We search 15 films that contain zinc for one with an electron affinity of 3.061 eV, within 0.040 eV. Each candidate is calculated in turn with PBE in VASP 6.6.1. The structures used here come from an earlier relaxation with PBEsol. For each candidate the band gap is already known from earlier calculations:

| candidate | crystal structure | film | band gap (eV) |
|---|---|---|---|
| ZnS(11-20) | wurtzite | 3.8 Å | 3.186 |
| ZnSe2(110) | Pa-3 | 4.4 Å | 1.019 |
| ScZnAlO4(11-20) | R3m | 4.9 Å | 2.460 |
| MgZnPI(11-20) | P3m1 | 8.5 Å | 1.645 |
| MgZn2O3(11-20) | P3m1 | 9.7 Å | 1.644 |
| Mg5Zn2O7(100) | C2/m | 9.4 Å | 2.031 |
| MgZn3O4(11-20) | R3m | 6.4 Å | 1.701 |
| Zn6Te5Se(100) | C2 | 19.1 Å | 1.494 |
| ZnSe(10-10) | wurtzite | 10.3 Å | 1.769 |
| Zn2Cd2Te3Se(11-20) | – | 9 Å, Se at the surface | 1.490 |
| Zn2SeS(11-20) | R3m | 5.8 Å | 2.180 |
| MgZnCdTe3(10-10) | P6_3mc | 11.6 Å | 1.610 |
| ZnCdHgTe3(010) | Imm2 | 6.7 Å | 1.224 |
| Zn2TeS(11-20) | P3m1 | 8.1 Å | 2.043 |
| ZnCdSe2(010) | Cm | 4.1 Å | 2.413 |

Among films that contain zinc, a larger band gap has in earlier results mostly gone with a smaller electron affinity, and we use this to pick the next candidate.

The first candidate is Zn2SeS(11-20), and its electron affinity comes out as 3.597 eV. Too high, so we pick a larger band gap. For ZnS(11-20), with 3.186 eV, we get 3.078 eV. ZnS(11-20) gives 3.078 eV, which meets the target. We needed two runs.